**A target lattice parameter a among crystals of space group R3**

Target: a lattice parameter a of 7.3141 Å, within 0.0200 Å, among 9 crystals of space group R3. Candidates are computed one by one using Stillinger-Weber in LAMMPS. The known mean atomic mass of each candidate:

```
candidate,mean atomic mass (u)
Hg6Se5S,135.9
Zn6TeSeS4,60.6
ZnCd5S6,68.3
Zn6TeSe5,76.2
Zn2CdS3,56.6
ZnCd5Se6,91.8
Zn3TeS2,64.6
ZnCd5Te6,116.1
Cd3Se2S,87.9
```

The choice is guided by earlier results for crystals of space group R3: where the mean atomic mass is higher, the lattice parameter a is mostly larger.

The search begins with Hg6Se5S, at 7.4033 Å.

Above the target, hence ZnCd5Te6 next, whose mean atomic mass of 116.1 u is lower. Result: 7.8557 Å.

The result for ZnCd5Te6 moved away from the target, against the rule of thumb, so the mean atomic mass is not all that counts. The search continues. Since the value is too high, we pick Zn6TeSe5 with its lower mean atomic mass (76.2 u) and obtain 7.0472 Å.

From a straight line through the last two points, the mean atomic mass should be near 89.4 u. We choose Cd3Se2S, with 87.9 u, and obtain 7.3208 Å.

That is within tolerance. This crystal is the one looked for, and the search ends.